**Tuning the density of V3MoSe8 (C2/m) by biaxial strain in the (001) plane**

For V3MoSe8 (C2/m), we look for the biaxial strain in the (001) plane that gives a density of 6.84 g/cm³ within 0.01 g/cm³, using PBEsol calculations in GPAW 26.7.0. We restrict the calculations to the settings -2.4, -1.6, -0.8 and 0 %, since the setup admits no others.

Starting at 0 %, we find 6.59 g/cm³. So far the value is too low. We know that stretching a crystal usually lowers its density. The next run therefore uses -1.6 % and returns 6.76 g/cm³. The last two runs define a line that meets the target at roughly -2.35 %. We take the nearest setting, -2.4 %, and get 6.85 g/cm³. The value falls within the tolerance. We stop the search.

We collect every run from the steps above in the following table, in the order of execution.

| strain (%) | density (g/cm³) |
|---|---|
| 0 | 6.59 |
| -1.6 | 6.76 |
| -2.4 | 6.85 |